This section searches for the biaxial strain in the (001) plane that gives TiSnPb2O6 (I4mm) a minimum direct gap of 2.673 eV, within 0.004 eV, using PBE in VASP 6.6.1. All structures were first relaxed with PBEsol and then used as they were. The workflow can run calculations only at -1.5, -1, -0.5 and 0 %.

We start at −1 % and obtain 2.627 eV.

This is below the target, and one run does not show which way to go, so a second run is made at −0.5 %. It gives 2.657 eV.

A straight line through the last two runs reaches the target at about −0.23 %. The nearest setting available is 0 %, which gives 2.675 eV.

That is close enough to 2.673 eV to fall within the tolerance, and the search stops after three runs.